Among 14 crystals that contain calcium, one with a band gap of 7.17 eV, within 0.10 eV, is sought. Each candidate gets its own PBE calculation in Quantum ESPRESSO. Structures were relaxed beforehand with PBEsol. The table gives the mean atomic mass of each candidate, known in advance.

| candidate | mean atomic mass (u) |
|---|---|
| CaMg2As2 (P-3m1) | 47.7 |
| Ca2SiGeSn2O10 (C2) | 36.1 |
| BaCaTi2O6 (Fm-3m) | 36.9 |
| SrCaAu4As4 (C2/m) | 121.5 |
| CaRuPbBiO6 (F-43m) | 65.3 |
| BaCaZrHfO6 (Pmmm) | 54.3 |
| SrCaSnPbO6 (I-4) | 55.0 |
| CaMgAsBr (Pmm2) | 54.8 |
| BaCaNb2O6 (P4/mmm) | 45.9 |
| CaAg2GeO4 (I-42m) | 49.1 |
| SrCa2F6 (I4/mmm) | 31.3 |
| CaZn2Sb2 (P-3m1) | 82.9 |
| CaCdPb (P-62m) | 119.9 |
| CaLiSb (P4/nmm) | 56.3 |

Guide for the choice: in earlier results for crystals that contain calcium, mean atomic mass and band gap mostly move in opposite directions, a higher mean atomic mass with a smaller band gap. First candidate: CaLiSb, with a band gap of 0.76 eV. To raise the result, the next crystal has a lower mean atomic mass: SrCa2F6, at 31.3 u. Its calculation gives 7.19 eV. Close enough to 7.17 eV, so this crystal is the one looked for.